Candidates: 10 crystals of space group Cmmm that contain tellurium. Wanted: a density of 7.2 g/cm³, tolerance 0.1 g/cm³. The density is computed candidate by candidate with PET-OMat-S in UPET 0.3.1. The mean atomic mass is already known for every candidate:

| candidate | mean atomic mass (u) |
|---|---|
| SnTeO4 | 52 |
| MoTe3O12 | 42 |
| FeTeO4 | 41 |
| CdSn2Pb3Te6 | 145 |
| Mg4TeSeS2 | 46 |
| Ga2Tl2Te3Se | 126 |
| MoTeO4 | 48 |
| Pb3Te2S | 151 |
| GeTeO4 | 44 |
| SiTeO4 | 37 |

For crystals of space group Cmmm that contain tellurium, earlier results link mean atomic mass and density. A higher mean atomic mass mostly means a higher density. The next candidate is chosen on that basis.

Pb3Te2S is calculated first. It gives 7.6 g/cm³.

That is too high. Next comes a crystal with a lower mean atomic mass: Ga2Tl2Te3Se, at 126 u. It gives 6.7 g/cm³.

By a straight line through the last two points, the target lies at a mean atomic mass of about 140 u. The next pick is CdSn2Pb3Te6 (145 u), which gives 7.2 g/cm³.

This is the crystal the search was for. The search ends.